**Searching crystals of space group I-42m that contain selenium for a given band gap**

This search runs through 12 crystals of space group I-42m that contain selenium one by one. It stops at a band gap of 2.63 eV, within 0.10 eV. All calculations use PBE in VASP 6.6.1. Known values of the volume per atom, from earlier calculations, are as follows:

```
candidate   volume per atom (Å³)
PtWSe4                      30.2
ZnBe3Se4                    18.8
Mg3CdSe4                    27.5
MgCd3Se4                    29.1
Zn3BeSe4                    21.9
Zn4Se3S                     22.7
Cd3HgSe4                    30.2
Cd4Se3S                     28.9
RbAg2SnSe4                  29.3
CdHg3Se4                    30.6
Be3CdSe4                    20.1
Cd4SeS3                     27.0
```

The choice is guided by earlier results for crystals of space group I-42m that contain selenium. There, a larger volume per atom usually means a smaller band gap.

PtWSe4 is calculated first. It gives 0.00 eV.

The value lies below the target. A candidate with a smaller volume per atom is needed. ZnBe3Se4, at 18.8 Å³, gives 2.72 eV.

This is the crystal that was looked for. The search took two runs.